### Target ionisation energy of TiO2 (I4_1/amd) and the corresponding thickness of a film with (110) faces

We require the thickness of a film with (110) faces that brings the ionisation energy of TiO2 (I4_1/amd) to 6.788 eV (tolerance 0.030 eV). Runs were made with the unnamed code at the PBEsol level. Only the settings 4, 6.7, 9.3 and 12 Å are available for calculation.

We began at 9.3 Å, which gives 6.739 eV.

The result falls short of the target, but one run cannot show the trend. A second run at 12 Å gives 6.805 eV. That lies within tolerance, and no further runs are needed.